**Searching among crystals that contain tantalum for a crystal with a chosen Drude plasma energy**

This search looks among 12 crystals that contain tantalum for a Drude plasma energy of 5.59 eV within 0.10 eV. Each candidate is calculated in turn with PBEsol in the unnamed plane-wave code.

Earlier calculations already provide Fermi velocity for all candidates, summarised in this table.

| candidate | structure | mean Fermi velocity (×10⁵ m/s) |
|---|---|---|
| Ta3Mo | Fm-3m | 6.200 |
| TaRh | P4/nmm | 3.458 |
| TaPd2 | Immm | 5.261 |
| TaPt | P4/mmm | 6.312 |
| TaPd | P4/nmm | 4.504 |
| Ta3Nb | Fm-3m | 5.658 |
| TaPt | P4/nmm | 5.170 |
| TaIr | P4/mmm | 6.476 |
| TaAu | P4/mmm | 6.164 |
| Ta3Ru | Fm-3m | 5.268 |
| TaRh | P4/mmm | 6.268 |
| TaNi | P4/nmm | 4.344 |

The choice of candidates draws on earlier results for crystals that contain tantalum, in which those with a higher Fermi velocity mostly show a higher Drude plasma energy.

The first candidate is TaNi, with a Drude plasma energy of 4.89 eV.

Since the result is too low, TaPd is chosen next for its higher Fermi velocity of 4.504 ×10⁵ m/s, and it gives 4.93 eV.

The value lies below the target. A candidate with a higher Fermi velocity is needed. TaPt (P4/nmm), at 5.170 ×10⁵ m/s, gives 5.12 eV.

Too low. Next is Ta3Nb, whose Fermi velocity of 5.658 ×10⁵ m/s is higher, with a result of 9.04 eV.

From the last two results, a straight line points to a Fermi velocity of about 5.229 ×10⁵ m/s. Closest to that is TaPd2, with 5.261 ×10⁵ m/s, which gives 5.60 eV.

That matches 5.59 eV closely enough, so the search stops after five runs.